Finding the strain along [1-100] under uniaxial stress at which SiGe (wurtzite) reaches a chosen volume per atom

Using CP2K 2026.2 with LDA, several runs were made to find the strain along [1-100] under uniaxial stress at which SiGe (wurtzite) has a volume per atom of 20.36 Å³, allowing a difference of 0.02 Å³. No settings other than -2.25, -1.5, -0.75 and 0 % can be used in the calculations.

A first run is made at 0 %, and it gives 20.57 Å³.

The current result is too high. From physics it is known that stretching a crystal usually gives it more volume. Following this, the next run used -1.5 % and gave 20.37 Å³.

This result is close enough to the target of 20.36 Å³, and the search stops after two runs.